### Screening crystals that contain sodium by band gap

Target: a band gap of 0.9 eV, give or take 0.1 eV. Candidates: 9 crystals that contain sodium. Method: PBE in the unnamed code, one crystal per run.

Known beforehand, the mean atomic mass of the candidates:

```
candidate,structure,mean atomic mass (u)
NaLiSb2Se4,P2_1/m,73.67
Na2O,antifluorite,20.66
NaScZr2O6,Amm2,34.64
Na2Te,P6_3/mmc,57.86
NaSc3HgSb2As2,Cmm2,83.53
NaF,rock salt,20.99
NaSrInHg,P4/mmm,106.50
Na2InPb,P6_3/mmc,92.00
K2NaLiAu4S4,Imm2,85.35
```

Earlier results for crystals that contain sodium show that those with a higher mean atomic mass mostly have a smaller band gap. That guides the choice here.

The first crystal calculated is Na2O. Result: 1.9 eV.

Since that is too high, we pick a crystal with a higher mean atomic mass, namely NaScZr2O6 at 34.64 u. It gives 3.2 eV.

The result for NaScZr2O6 moved away from the target, against the rule of thumb. So the mean atomic mass is not all that counts. The search goes on. Since that is too high, we pick a crystal with a higher mean atomic mass, namely NaLiSb2Se4 at 73.67 u. It gives 0.3 eV.

The last two results, on a straight line, point to a mean atomic mass of about 65.59 u. Na2Te is closest with 57.86 u and gives 1.0 eV.

That fits, so the search stops with this crystal after four runs.